### Screening crystals of space group Pmc2_1 that contain germanium for a target density of states near the Fermi level

Sought among 14 crystals of space group Pmc2_1 that contain germanium: a density of states near the Fermi level of 0.313 states/eV per atom, within 0.009 states/eV per atom. Candidates are calculated one at a time with PBEsol in Quantum ESPRESSO. Mean atomic mass, already known, for each candidate:

| candidate | mean atomic mass (u) |
|---|---|
| ScVSiGe | 49.15 |
| NiIrSiGe | 87.91 |
| CoNiGe2 | 65.72 |
| NiPtGe2 | 99.76 |
| CoCuSiGe | 55.80 |
| V2SiGe | 50.65 |
| NiPtSiGe | 88.62 |
| PdIrGe2 | 110.97 |
| PdPtSiGe | 100.55 |
| PdPtGe2 | 111.69 |
| PdRuGe2 | 88.19 |
| Ti2SiGe | 49.11 |
| CoPtSiGe | 88.68 |
| Pt2SiGe | 122.72 |

In earlier results for crystals of space group Pmc2_1 that contain germanium, mean atomic masses and densities of states near the Fermi level mostly move in opposite directions: a higher mean atomic mass usually means a lower density of states near the Fermi level. This guides the choice.

First candidate: PdRuGe2, 0.186 states/eV per atom. Since the result falls short, the next pick has a lower mean atomic mass: NiIrSiGe at 87.91 u, yielding 0.320 states/eV per atom. This crystal is the one looked for, and the search ends here.